A target volume per atom for MgMoN2 (P6_3/mmc) and the biaxial strain in the (0001) plane that yields it

Which biaxial strain in the (0001) plane gives MgMoN2 (P6_3/mmc) a volume per atom of 9.392 Å³? A result within 0.030 Å³ counts as a hit. Runs are made with PBEsol in VASP 6.6.1. Settings in between cannot be run. The allowed settings are -2, -1, 0, +1 and +2 %.

The first run is at 0 %. It gives 9.558 Å³. So far the result is too high. Since stretching a crystal usually gives it more volume, we move to -1 %. The result is 9.401 Å³. The result agrees with 9.392 Å³ within the tolerance. The search ends after two runs.